The task is to find the biaxial strain in the (001) plane at which the volume per atom of Fe2Co3Cu3 (P4mm) reaches 11.58 Å³, within 0.01 Å³. Each run is a SevenNet-0 calculation in SevenNet 0.13.0. Runs are available only at the following settings: 0, +1.2, +2.4 and +3.6 %.

At 0 %, the first run yields 11.42 Å³.

The current value is too low. Since stretching a crystal usually gives it more volume, the next run uses +1.2 %, which gives 11.47 Å³.

The linear estimate from the last two runs is about +3.8 %. The run at +3.6 %, the closest available setting, gives 11.57 Å³.

The result matches the target 11.58 Å³ within the tolerance, so no further runs are needed.